### Searching among films with (11-20) faces for a given electron affinity

The aim is to identify, among 11 films with (11-20) faces, one with an electron affinity of 4.23 eV within 0.02 eV, and to this end the candidates are calculated one at a time with PBEsol in Quantum ESPRESSO.

Previous calculations supply the band gap of all candidates considered here, which are listed in the following table.

```
candidate          crystal structure   film  band gap (eV)
CdHg4Te4Se(11-20)                R3m  9.1 Å           0.69
Zn2TeS(11-20)                    R3m  4.0 Å           2.65
Sc2CuGeN4(11-20)               P-6m2  6.8 Å           0.23
AlIn2SbAs2(11-20)               P3m1  6.5 Å           0.38
AlGa3As2P2(11-20)                R3m  7.9 Å           1.04
Zn4HgS5(11-20)                   R3m  5.8 Å           1.93
Al2O3(11-20)                    R-3c  4.8 Å           2.99
CdPbS2(11-20)                   R-3m  6.0 Å           0.47
CdPbTe2(11-20)                  R-3m  4.4 Å           0.99
MgTiIn2N4(11-20)               P-6m2  5.3 Å           0.24
Al2GaP2N(11-20)                 P3m1  3.6 Å           1.81
```

Previous results for films with (11-20) faces suggest an opposing trend: where the band gap is larger, the electron affinity is mostly smaller, and the search draws on this.

1. The search opens with MgTiIn2N4(11-20), for which the electron affinity comes to 4.26 eV.
2. With the value too high, the next choice is AlIn2SbAs2(11-20), which has a larger band gap of 0.38 eV and gives 4.65 eV.
3. This result for AlIn2SbAs2(11-20) departs from the expected trend and moves away from the target, a sign that other factors besides the band gap play a part. The search is therefore continued. Because the value exceeds the target, AlGa3As2P2(11-20) is tried next, since its band gap of 1.04 eV is larger. It returns 4.22 eV.

This is accordingly the crystal that the search set out to find.